Among 12 crystals that contain dysprosium, which one has a density of states near the Fermi level of 2.906 states/eV per atom, within 0.100 states/eV per atom? I find out with PBEsol calculations in the unnamed plane-wave code, one crystal at a time.

I list the known mean atomic mass for each candidate here.

| candidate | structure | mean atomic mass (u) |
|---|---|---|
| DyCo2Si2 | I4/mmm | 67.31 |
| LiDySe2 | R-3m | 81.85 |
| LiDy4Cd2Fe | R-3m | 117.20 |
| DyRh3C | Pm-3m | 96.65 |
| LaDyNi2C4 | Amm2 | 58.35 |
| DyNiSb | half-Heusler | 114.32 |
| DyZnTl | P6_3/mmc | 144.09 |
| DyPtBi | half-Heusler | 188.85 |
| DyMn2Si2 | I4/mmm | 65.71 |
| DyAl | CsCl type | 94.74 |
| DyFe2Si2 | I4/mmm | 66.07 |
| LiDy4MnCd2 | R-3m | 117.09 |

For crystals that contain dysprosium, a higher mean atomic mass has mostly gone with a higher density of states near the Fermi level in earlier results, and this guides my choice.

Starting with DyFe2Si2, I find 1.609 states/eV per atom.

I need a higher value, so I go to a crystal with a higher mean atomic mass. For DyNiSb, with 114.32 u, I get 2.881 states/eV per atom.

This is the crystal I was looking for, so the search ends after two runs.